# Finding a crystal with a given density among crystals that contain thallium

To find which of 11 crystals that contain thallium reaches a density of 8.14 g/cm³ within 0.20 g/cm³, candidates are calculated in turn with PBE in VASP 6.6.1.

The mean atomic mass is already known for each candidate and is listed in the following table.

```json
[
  {"candidate": "TlSi2", "structure": "fluorite", "mean atomic mass (u)": 87},
  {"candidate": "Mg4TlF3", "structure": "Pm-3m", "mean atomic mass (u)": 45},
  {"candidate": "TlB", "structure": "rock salt", "mean atomic mass (u)": 108},
  {"candidate": "NdTl2P3", "structure": "P-62m", "mean atomic mass (u)": 108},
  {"candidate": "RbTlS", "structure": "Fmm2", "mean atomic mass (u)": 107},
  {"candidate": "Ga2Tl", "structure": "P6_3/mmc", "mean atomic mass (u)": 115},
  {"candidate": "TiTl2Sb3", "structure": "P6/mmm", "mean atomic mass (u)": 137},
  {"candidate": "TaTl", "structure": "P6/mmm", "mean atomic mass (u)": 193},
  {"candidate": "NbTlTe4", "structure": "I4mm", "mean atomic mass (u)": 135},
  {"candidate": "MgTl2PtC6N6", "structure": "Fm-3m", "mean atomic mass (u)": 49},
  {"candidate": "Tl2Si3", "structure": "R-3m", "mean atomic mass (u)": 99}
]
```

Previous work on crystals that contain thallium indicates that a higher mean atomic mass usually accompanies a higher density. This relation helps decide which candidate to try next.

The search starts with Tl2Si3. Its calculated density is 6.90 g/cm³. The value is below the target. The next candidate therefore has a higher mean atomic mass: Ga2Tl, at 115 u, gives 8.03 g/cm³. Its result matches the target of 8.14 g/cm³ within the tolerance, so the search stops after two runs with this crystal.